The task is to find, among 10 crystals that contain lanthanum, a crystal whose maximum zone-centre phonon frequency without LO shift is 742.3 cm⁻¹. A deviation of 20.0 cm⁻¹ is allowed. The calculations use PBEsol in the unnamed plane-wave code, one crystal after another. The table lists the bulk modulus for each candidate. These values come from earlier calculations.

| candidate | structure | bulk modulus (GPa) |
|---|---|---|
| La2Al3Pb | Pmm2 | 63.7 |
| LaAg3B2 | P6/mmm | 129.4 |
| La6MgAl | P4/mmm | 38.2 |
| La3YO | Pm-3m | 57.8 |
| LaYGa2O6 | P4/mmm | 197.5 |
| La2CuAu | P4/mmm | 64.4 |
| KLaZrO4 | P4/nmm | 91.1 |
| LaNiBi | half-Heusler | 81.1 |
| LaYSi2O7 | C2 | 127.8 |
| LaSc2RuO6 | R3 | 159.3 |

Among crystals that contain lanthanum, a higher bulk modulus mostly goes with a higher maximum zone-centre phonon frequency without LO shift. This is known from earlier results, and it guides our choice.

The first candidate is LaYSi2O7. Its maximum zone-centre phonon frequency without LO shift comes out as 983.1 cm⁻¹.

The result lies above the target. So we turn to KLaZrO4, which has a lower bulk modulus of 91.1 GPa. Its value is 753.5 cm⁻¹.

This is the crystal sought. We found it after two runs.